Sought here is a crystal among 11 films that contain sulfur with an electron affinity of 3.850 eV, within 0.100 eV. Values come from PBE in CP2K 2026.2, one candidate at a time. All crystal structures had been relaxed with PBEsol before these calculations. The band gap of each candidate is known from earlier calculations, as listed below.

```
candidate         crystal structure                     film  band gap (eV)
Hg5TeSe2S2(100)                Imm2                    6.5 Å            0.5
Na2S(001)                      Pnma                    4.2 Å            1.7
Na3PTeS3(001)                     –  14 Å, Te at the surface            1.7
BaCSNCl(010)                 P2_1/m                   11.4 Å            3.9
ZnHgSeS(11-20)                  R3m                    6.1 Å            1.3
Na3PS4(001)                       –   14 Å, S at the surface            2.4
Pb5Se3S2(100)                I4/mmm                    8.5 Å            1.1
ZnCd2Te2S(11-20)               P3m1                    8.6 Å            1.6
ZnCdSeS(11-20)                 P3m1                    6.1 Å            2.1
KHS(010)                     P2_1/m                   12.2 Å            3.1
Pt2TeSe2S(010)                   Cm                    3.8 Å            0.6
```

Guiding the choice is a trend from earlier results for films that contain sulfur: those with a larger band gap mostly have a smaller electron affinity.

1. First up: Na3PS4(001), with an electron affinity of 3.364 eV.
2. Below target, so the search moves to a smaller band gap: ZnCdSeS(11-20) at 2.1 eV gives 3.803 eV.

This crystal is the one sought, matching 3.850 eV. The search ends after two runs.